# Which of the crystals of space group R-3m meets the band gap requirement

Among 13 crystals of space group R-3m, we look for one whose band gap equals 1.95 eV within 0.09 eV. VASP 6.6.1 calculates the band gap at the r2SCAN+rVV10 level for one candidate at a time.

The following table gives the formation energy of the candidates, taken from earlier calculations.

```
candidate,formation energy (eV/atom)
LiYSe2,-1.977
ScInN2,-1.135
Ta2N,-0.901
ScGaN2,-1.259
PbSb2Te4,-0.228
Sc2GeTe4,-0.363
TaS2,-1.241
Ta3Sb2,-0.080
Bi2Se3,-0.444
As2Te2Se,-0.049
LiInO2,-2.009
NaSn2As2,-0.328
Ti3Te4,-0.536
```

Within crystals of space group R-3m, a higher formation energy mostly means a smaller band gap, as earlier results show. This trend steers the selection.

Starting with NaSn2As2, we obtain 0.00 eV.

Too low. The next choice is ScGaN2, with a lower formation energy of -1.259 eV/atom, and it returns 1.83 eV.

Below target. Next comes LiYSe2, with a lower formation energy (-1.977 eV/atom), and the result is 1.90 eV.

That result matches the target within the tolerance, and this crystal is the one the search looks for.